## Screening crystals of four elements for a given effective electron mass

Which of the 12 crystals of four elements has an effective electron mass of 0.54 mₑ, to within 0.02 mₑ? Calculations with rSCAN in VASP 6.6.1 answer this, taking one candidate at a time. The atomic positions and cell shapes come from an earlier relaxation with PBE. The minimum direct gap of each candidate is known from earlier calculations and is listed below.

| candidate | structure | minimum direct gap (eV) |
|---|---|---|
| SrAl2SnO6 | P-3m1 | 1.5 |
| LaLuAl2O6 | P4/mmm | 4.2 |
| ZnCdSeS | Cm | 1.5 |
| Ba3HfTi2O9 | P4/mmm | 2.2 |
| SrCaZr2O6 | P4/mmm | 4.2 |
| HfGeSn2O8 | Cm | 2.8 |
| MgAl4CdO8 | F-43m | 4.1 |
| AlGaSbAs | R3m | 0.6 |
| Al2GaInO6 | P-6m2 | 2.4 |
| BaPbSeS | R3m | 2.0 |
| Mg2GeSnO6 | R3 | 3.7 |
| GaInBi2O6 | P-6m2 | 2.3 |

Earlier results for crystals of four elements show that those with a larger minimum direct gap mostly have a larger effective electron mass. This guides the choice of the next candidate. The first run, on SrAl2SnO6, yields 0.42 mₑ. Too low. Next: GaInBi2O6, with a larger minimum direct gap (2.3 eV). Result: 0.42 mₑ. Since the value lies below the target, HfGeSn2O8 is chosen for its larger minimum direct gap of 2.8 eV. It yields 0.33 mₑ. The result for HfGeSn2O8 runs counter to the expected trend and moves away from the target, which shows that more than the minimum direct gap is involved. Further candidates are calculated. Since the value lies below the target, LaLuAl2O6 is chosen for its larger minimum direct gap of 4.2 eV. It yields 0.54 mₑ. The tolerance is met, and this crystal is the one looked for. The search took four runs.